### A search among crystals that contain sodium for a crystal with a given Debye temperature

Which of 12 crystals that contain sodium has a Debye temperature of 517.1 K, within 20.0 K? We calculate the Debye temperature one candidate at a time with MACE-MPA-0 in MACE.

The mean nearest-neighbour distance of each candidate is known from earlier calculations and is listed in the following table.

```
candidate   structure  mean nearest-neighbour distance (Å)
NaSb           P4/mmm                               3.2922
CsNaI2          P-3m1                               3.4921
NaGaSe2         I-42d                               2.5595
Na2NbSbO6          R3                               2.0587
NaSrSn2O6        Cmmm                               2.1731
NaMnP          P4/nmm                               2.5050
NaScMn4As4       C2/m                               2.4963
BaNaNbSnO6      F-43m                               2.1982
KNaSb2O6           R3                               2.1089
NaLaHf2O6        Cmmm                               2.1741
NaPb           P4/mmm                               3.4156
Na6Te5O          P31m                               2.6908
```

Since earlier results for crystals that contain sodium show a larger mean nearest-neighbour distance mostly accompanying a lower Debye temperature, the search among them relied on this tendency.

The search starts with NaSb, for which the Debye temperature is 210.8 K.

This is too low, so a crystal with a smaller mean nearest-neighbour distance comes next: BaNaNbSnO6, whose mean nearest-neighbour distance is 2.1982 Å. It gives 538.0 K.

With the result too high, the search moves to NaScMn4As4, whose mean nearest-neighbour distance of 2.4963 Å is larger, and obtains 279.4 K.

Taken together, the results so far and the rule that guided the search place the wanted crystal at a mean nearest-neighbour distance between 2.1982 Å and 2.4963 Å, yet none of the candidates still untried falls in that interval. The closest result came from BaNaNbSnO6, at 538.0 K, and the search ends here after three runs.